### A search among crystals of space group Imm2 for a given formation energy

Which of 12 crystals of space group Imm2 has a formation energy of -1.98 eV/atom, within 0.07 eV/atom? To find out, we calculate the formation energy for one candidate after another with PBEsol in SIESTA.

The table below collects the volume per atom for every candidate, taken from earlier calculations.

| candidate | volume per atom (Å³) |
|---|---|
| Hg2SnTeSe2 | 25.399 |
| VCrP2 | 12.476 |
| Al3Ga2AsN4 | 12.895 |
| ZnCdSnO3 | 15.583 |
| Al2InAs2N | 19.851 |
| Ta3WN2 | 12.715 |
| MgZn2O3 | 11.908 |
| Si3Ge3Sn4 | 26.874 |
| TaVP2 | 14.302 |
| CdHg2Se2S | 27.712 |
| Cu2GeSe3 | 22.015 |
| ZrHfTi2NbN5 | 10.599 |

Since earlier results for crystals of space group Imm2 show that those with a larger volume per atom mostly have a higher formation energy, we let the volume per atom guide which candidate comes next.

1. For Si3Ge3Sn4, the first candidate, the calculation yields 0.11 eV/atom.
2. The target lies below this value. The next crystal should have a smaller volume per atom, and ZrHfTi2NbN5, at 10.599 Å³, is chosen. Its result is -1.99 eV/atom.

This is the crystal we were looking for, so the search ends here, after two runs.